Searching crystals of space group P2/c for a target formation energy

Target: formation energy of -1.224 eV/atom ± 0.080 eV/atom among 13 crystals of space group P2/c. Candidates are calculated one by one with PBEsol in VASP.

The table lists the volume per atom of each candidate, taken from earlier calculations.

| candidate | volume per atom (Å³) |
|---|---|
| Mg3SbAs | 23.4 |
| NbAlO4 | 10.0 |
| TiSiGe | 14.6 |
| LiAuTe4 | 27.4 |
| HfWSi4 | 14.5 |
| TaBi2AsO8 | 15.0 |
| ZnTeO4 | 11.2 |
| In2AuSb2 | 24.4 |
| AlAgMo2O8 | 11.2 |
| AlAgTe2O8 | 11.6 |
| Si4SnC | 17.8 |
| TaNbBi2O8 | 15.6 |
| MnWO4 | 11.2 |

For crystals of space group P2/c, earlier results link volume per atom and formation energy: where the volume per atom is larger, the formation energy is mostly higher as well. This sets the order of the search.

First candidate: Mg3SbAs, formation energy -0.478 eV/atom.

To bring the value down, Si4SnC is chosen for its smaller volume per atom (17.8 Å³). Result: 0.252 eV/atom.

The result for Si4SnC moved away from the target, against the rule of thumb. Volume per atom is not all that counts. The search continues. To bring the value down, NbAlO4 is chosen for its smaller volume per atom (10.0 Å³). Result: -2.936 eV/atom.

A straight line through the last two results puts the target at a volume per atom of about 14.2 Å³. Nearest remaining: HfWSi4 (14.5 Å³), which gives -0.457 eV/atom.

Too high. ZnTeO4, whose volume per atom is 11.2 Å³, is smaller in volume per atom and gives -1.204 eV/atom.

This crystal matches the target within the tolerance, which ends the search after five runs.